# Adjusting the biaxial strain in the (0001) plane to set the minimum direct gap of ZrPtSnSe6 (R3)

Using LDA in GPAW with local orbitals, we look for the biaxial strain in the (0001) plane that gives ZrPtSnSe6 (R3) a minimum direct gap of 0.667 eV, within 0.020 eV. The structures used here are not relaxed with the present method but had been relaxed earlier with rev-vdW-DF2. Calculations are available only at the following settings: -1.6, -0.8, 0 and +0.8 %.

We begin at -0.8 % and obtain 0.801 eV. That lies above the target, but from one point we cannot yet tell the direction. A second run at 0 % gives 0.663 eV. With 0.663 eV at 0 % the target is met, and the search ends after two runs.